The aim is to find the biaxial strain in the (11-20) plane at which the mean nearest-neighbour distance of GaAlN2 (P3m1) reaches 1.9154 Å, within 0.0020 Å. Calculations with PET-OMat-S in UPET are used to answer this. Calculations are available only at the settings -1.5, -0.75, 0, +0.75 and +1.5 %.

The initial run is made at -0.75 % and gives 1.9118 Å. It is established that stretching a crystal usually moves its atoms apart. Since the value so far is too low, the search moved to +0.75 %, where the calculation gave 1.9273 Å. The runs at -0.75 % and +0.75 % enclose the target, so 0 %, which lies between them, is tried next and gives 1.9204 Å. Between the neighbouring settings -0.75 % and 0 %, the result passes the target of 1.9154 Å, but neither setting gives a value within the tolerance. The closest result, 1.9118 Å, belongs to -0.75 %. A linear estimate between the two puts the target at about -0.44 %.